**Log: screening films with (100) faces that contain oxygen by electron affinity**

Using PBEsol in VASP 6.6.1, I compute the electron affinity of one candidate after another among 10 films with (100) faces that contain oxygen until one is at 6.71 eV to within 0.10 eV. Geometries: relaxed earlier with PBE, then kept fixed for these calculations. From earlier calculations I already have the band gap of each candidate:

```
candidate,crystal structure,film,band gap (eV)
ScInO3(100),C2/m,11.5 Å,2.3
Sr2HfTiO6(100),I4/m,11.3 Å,2.9
LaVO4(100),I4_1/amd,7.5 Å,3.1
ZrGeO4(100),Cmmm,13.2 Å,1.0
Al2O3(100),C2/m,11.6 Å,4.2
ScPO4(100),I-4,14.3 Å,2.8
HfSnO4(100),P-42_1m,7.3 Å,2.2
SiO2(100),Pna2_1,10.3 Å,2.3
SnSiO4(100),P-42_1m,11.3 Å,1.8
CdSn2O3(100),C2/m,13.7 Å,1.2
```

For films with (100) faces that contain oxygen, earlier results suggest that when the band gap is larger, the electron affinity is mostly smaller. That guides my next pick. I started with ScInO3(100) and got 4.36 eV. The result is below the target, so I picked ZrGeO4(100), with a smaller band gap of 1.0 eV. Result: 6.70 eV. Close enough to 6.71 eV. This is the one.